For ZnCdSe2 (P3m1), we seek the biaxial strain in the (0001) plane at which the volume per atom comes to 27.528 Å³ within 0.060 Å³, using PBE calculations in VASP. Calculations are available only at 0, +1.2, +2.4 and +3.6 %, so the answer must be chosen from these settings.

Starting at 0 % gives 26.661 Å³. Because stretching a crystal usually gives it more volume, a value that is too low calls for a move to +1.2 %. That setting gives 27.081 Å³.

The last two points, joined by a straight line, meet the target at roughly +2.5 %. The closest available setting is +2.4 %, with a result of 27.501 Å³. The result is within the tolerance, which ends the search after three runs.